The biaxial strain in the (010) plane at which the volume per atom of Cu2SiSe3 (Cc) reaches 20.10 Å³, within 0.03 Å³, is sought by calculations with r2SCAN in VASP. Runs are restricted to -2.4, -1.6, -0.8 and 0 %.

A first run is made at 0 % and gives 20.68 Å³. Because stretching a crystal usually gives it more volume, and the value so far is too high, the search was moved to −0.8 %. A value of 20.48 Å³ was found. A linear estimate from the last two runs places the target at about −2.32 %. The run is made at −2.4 %, the nearest available setting, and gives 20.08 Å³. The tolerance is met, and the search is concluded after three runs.